Among 9 crystals that contain germanium, we seek one with a band gap of 2.8 eV within 0.2 eV. The calculations use HSE06 as implemented in VASP 6.6.1, one candidate at a time. The crystal structures were relaxed beforehand with PBE. We list the candidates together with their known mean atomic masses.

\begin{tabular}{lr}
\hline
candidate & mean atomic mass (u) \\
\hline
Ge2PbSe3 (P-3m1) & 98.23 \\
TiGe2SnO6 (R3m) & 40.78 \\
ZrGe2N4 (R3m) & 41.79 \\
HfGeSn2O8 (Imm2) & 51.38 \\
Zr3SiGe2O12 (P2) & 35.50 \\
GeSn2Te3 (P-3m1) & 115.47 \\
Ge2SiN4 (I-42d) & 32.77 \\
Zn2GeSnO6 (R3) & 41.81 \\
ZrGeO4 (Pc) & 37.98 \\
\hline
\end{tabular}

In earlier results for crystals that contain germanium, a higher mean atomic mass usually accompanies a smaller band gap. Candidates are chosen with this in mind.

1. Our first candidate, GeSn2Te3, yields 0.4 eV.
2. The value lies below the target, so we move to a lower mean atomic mass. Ge2PbSe3 has 98.23 u and gives 0.4 eV.
3. This falls short of the target. The next candidate has a lower mean atomic mass. We choose HfGeSn2O8, with 51.38 u, which yields 3.1 eV.

The search ends without a match. The results so far and the search rule place the wanted crystal at a mean atomic mass between 51.38 u and 98.23 u. No untried candidate has a mean atomic mass in that range. The closest result was that of HfGeSn2O8, at 3.1 eV.